Searching crystals of space group Immm for a chosen band gap

Which of 9 crystals of space group Immm has a band gap of 2.9 eV, within 0.1 eV? To find out, we calculate the band gap with HSEsol in VASP 6.6.1, one candidate at a time. Before these calculations, the structures had been relaxed with PBE. The mean atomic mass of every candidate is already known:

```
candidate  mean atomic mass (u)
CoH4Cl2O2                    18
AlSb                         74
YIn2N3                       60
Hf2SiGeO8                    49
TiSi2SnO8                    29
SiGeSn2O8                    39
SiSn3O8                      43
Sc2InN3                      41
TaBi2SbO8                    71
```

Previous results give us a rule of thumb for crystals of space group Immm. When their mean atomic mass is higher, their band gap is mostly smaller, and this guides the choice.

We start with Sc2InN3, which comes out at 2.2 eV. That falls short of the target, which points to a lower mean atomic mass. The choice is TiSi2SnO8, with a mean atomic mass of 29 u, and it comes out at 3.5 eV. Drawing a straight line through the last two points suggests a mean atomic mass of roughly 35 u. The nearest remaining candidate is SiGeSn2O8 (39 u), which gives 2.9 eV. So SiGeSn2O8, with 2.9 eV, is a crystal that meets the target. It took three runs.